At which biaxial strain in the (001) plane does the density of In3P2N (Pm) reach 5.51 g/cm³, within 0.01 g/cm³? PBEsol calculations in VASP answer this. The available settings are -2.4, -1.6, -0.8 and 0 %, and no others.

At 0 %, the first result is 5.39 g/cm³. The value so far is too low. Since stretching a crystal usually lowers its density, the next setting is -0.8 %, which gives 5.45 g/cm³.

A linear estimate based on the last two runs gives about -1.60 %. The closest setting available is -1.6 %, with 5.51 g/cm³. That meets the target 5.51 g/cm³ within the tolerance. Search complete after three runs.

Table of the runs described above, in the order made:

```
strain (%)  density (g/cm³)
0                      5.39
-0.8                   5.45
-1.6                   5.51
```